Screening crystals that contain aluminium for a target mean nearest-neighbour distance

Among 12 crystals that contain aluminium, one with a mean nearest-neighbour distance of 2.3640 Å, within 0.0300 Å, is sought. Calculations with PET-OMat-S in UPET are run one candidate at a time.

The candidates and their known mean atomic masses are listed below.

| candidate | structure | mean atomic mass (u) |
|---|---|---|
| YSc3AlInN6 | Pmm2 | 37 |
| Al2BSbAs2 | P3m1 | 56 |
| ZnAlCd | P4mm | 68 |
| NbAl2Ru3 | Cmmm | 75 |
| AlNiPtAs | Pmn2_1 | 89 |
| NbAl2Ir | I-4m2 | 85 |
| Al7InN8 | Cm | 26 |
| Al2GaSb2As | P3m1 | 74 |
| ScAlGaInN4 | Pm | 39 |
| Ti2TaAl8W | Imm2 | 56 |
| Ti5TaAl2C4 | P3m1 | 44 |
| YAl2InN4 | P-42m | 39 |

Among crystals that contain aluminium, a higher mean atomic mass mostly goes with a larger mean nearest-neighbour distance. This follows from earlier results and guides the search.

1. The search begins with Al2GaSb2As. Its mean nearest-neighbour distance is 2.5867 Å.
2. Too high. A crystal with a lower mean atomic mass is next. Al2BSbAs2 has 56 u and gives 2.3835 Å.

This is the crystal we were looking for. No more candidates are needed.